The aim of this search is to find the thickness of a film with (010) faces at which the mean nearest-neighbour distance of Ag2S (Cmcm) reaches 2.404 Å, within 0.002 Å. Each setting is checked by a calculation with PBEsol in GPAW. The available settings are 3.5, 6.9, 10.4 and 13.9 Å, and runs at any other setting are not possible.

The initial run is made at 3.5 Å and returns 2.370 Å.
With the starting setting at the edge of what is available and its result below the target, the search can only proceed in one direction. It moves to 10.4 Å, where the calculation returns 2.397 Å.
Since the last change helped but fell short, the setting is pushed further to 13.9 Å. The result there is 2.403 Å.
Since the result falls inside the tolerance, the search is complete after three runs.